This search asks which strain along [0001] under uniaxial stress gives AlN (P6_3/mmc) a minimum direct gap of 4.533 eV, within 0.020 eV. The calculations are done with G0W0@PBE in VASP. The geometries used here come from an earlier relaxation with PBE. Runs can be done at -2.4, -1.2, 0, +1.2 and +2.4 %, but not at any setting in between or beyond.

The first run, at 0 %, gives 4.749 eV.

Since the result is too high and the direction is not yet known, we make a second run at +2.4 %. The result is 4.535 eV. That falls close enough to 4.533 eV, and the search is done.